We search 8 crystals of space group R3m for a maximum zone-centre phonon frequency without LO shift of 715 cm⁻¹, allowing a deviation of 20 cm⁻¹. The calculations, one candidate at a time, use PET-OMat-S in UPET 0.3.1.

The following table shows the volume per atom for each candidate, as obtained in earlier calculations.

| candidate | volume per atom (Å³) |
|---|---|
| CoNiMoSi3 | 13.703 |
| Al2Ga3Sb2P3 | 24.379 |
| AlGa6Sb7 | 30.051 |
| Zr2Co2BiSb | 19.513 |
| Mn3CoN | 10.808 |
| VAlC2 | 11.990 |
| Si6GeSn | 22.424 |
| Be2Cd5S7 | 22.667 |

Earlier results for crystals of space group R3m show that those with a larger volume per atom mostly have a lower maximum zone-centre phonon frequency without LO shift, and we use this to guide the choice of candidates. We begin the search with Si6GeSn, obtaining a maximum zone-centre phonon frequency without LO shift of 469 cm⁻¹. Because the value is below the target, we look for a smaller volume per atom and take CoNiMoSi3 (13.703 Å³). Its result is 360 cm⁻¹. The rule of thumb fails for CoNiMoSi3, whose result lies further from the target than before. The volume per atom alone does not settle the matter, and we carry on. Because the value is below the target, we look for a smaller volume per atom and take Mn3CoN (10.808 Å³). Its result is 710 cm⁻¹. This is close enough: Mn3CoN gives 710 cm⁻¹, which meets the target of 715 cm⁻¹. In all, we needed three runs.